Exercise: search 9 crystals of space group P4/mmm for an effective hole mass of 0.79 mₑ. The tolerance is 0.02 mₑ. We calculate one candidate at a time with TPSS in Quantum ESPRESSO 7.5. The geometries used here come from an earlier relaxation with r2SCAN.

For each candidate, the band gap is known from earlier work. We list them here.

| candidate | band gap (eV) |
|---|---|
| Ba2ZrTiO6 | 2.478 |
| LaScAl2O6 | 2.184 |
| CsRbH2 | 2.644 |
| SrZrAl2O6 | 1.862 |
| La2MgTiO6 | 2.058 |
| SrTiAl2O6 | 0.481 |
| RbKH2 | 3.312 |
| SrHfAl2O6 | 2.297 |
| RbNaH2 | 2.430 |

Earlier results for crystals of space group P4/mmm show a trend. Those with a larger band gap mostly have a larger effective hole mass. We use this to guide the choice. A first calculation for RbNaH2 yields an effective hole mass of 0.95 mₑ. We are above the target. We therefore move to a smaller band gap. The candidate La2MgTiO6 has 2.058 eV and gives 0.99 mₑ. The rule of thumb fails for La2MgTiO6. Its result lies further from the target. The band gap is only a rough guide, and we continue. We are above the target. We therefore move to a smaller band gap. The candidate SrZrAl2O6 has 1.862 eV and gives 0.79 mₑ. This is within the tolerance. So this crystal is the one we were looking for.